### Searching films that contain tungsten for a target surface energy

Which of 12 films that contain tungsten has a surface energy of 2.1 J/m², within 0.1 J/m²? The surface energy is calculated for one candidate at a time with r2SCAN in the unnamed plane-wave code. Previous calculations have determined the mean nearest-neighbour distance of each candidate. These values are collected in the table below.

```
candidate     crystal structure    film  mean nearest-neighbour distance (Å)
W4Mo3(110)               I4/mmm   6.7 Å                               2.6708
ThWB4(010)                 Cmmm  14.4 Å                               2.0490
Pt3W(100)                I4/mmm   7.8 Å                               2.6293
WO3(11-20)               P6/mmm   5.0 Å                               1.8069
NbWO4(010)                 Cmmm  10.6 Å                               1.9571
TaW2Si6(100)               C2/m   4.0 Å                               2.4179
WSiO4(100)                 Cmmm  12.7 Å                               1.8148
WMoSi4(100)                Cmmm   9.1 Å                               2.5276
Nb5W2(100)               I4/mmm   6.4 Å                               2.6638
Ti5WC6(100)                C2/m   6.4 Å                               2.1217
W5Mo2(100)                 Fmmm   7.9 Å                               2.5643
Ta2NbW5(100)             I4/mmm   6.8 Å                               2.7313
```

Among films that contain tungsten, a larger mean nearest-neighbour distance has mostly gone with a higher surface energy in earlier results. This trend guides the choice of candidates. For the first candidate, WSiO4(100), the calculation gives 1.4 J/m². To bring the value up, the next candidate should have a larger mean nearest-neighbour distance. The choice is Ti5WC6(100), at 2.1217 Å, which gives 1.8 J/m². From the last two points, a straight line predicts a mean nearest-neighbour distance of roughly 2.3519 Å. The nearest remaining crystal is TaW2Si6(100), with 2.4179 Å. It yields 2.2 J/m². That meets the target of 2.1 J/m² within the tolerance, and the search stops after three runs.